The aim is to find the pressure that gives Co2CuS4 (spinel) a density of 4.93 g/cm³, within 0.02 g/cm³. This is worked out with a series of calculations using CHGNet 0.3.0 in the chgnet package. The possible settings are 0, 2.5, 5 and 10 GPa. Runs at other values are not an option.

The first run, at 0 GPa, gives 4.81 g/cm³.

Physics gives a clear hint here, since pressure raises the density. As the value so far is too low, the next step is 5 GPa, which yields 5.04 g/cm³.

The last two runs, joined by a straight line, reach the target at roughly 2.6 GPa. So the next run is at 2.5 GPa, the nearest setting available, giving 4.94 g/cm³.

With this result inside the tolerance, the search is complete after three runs.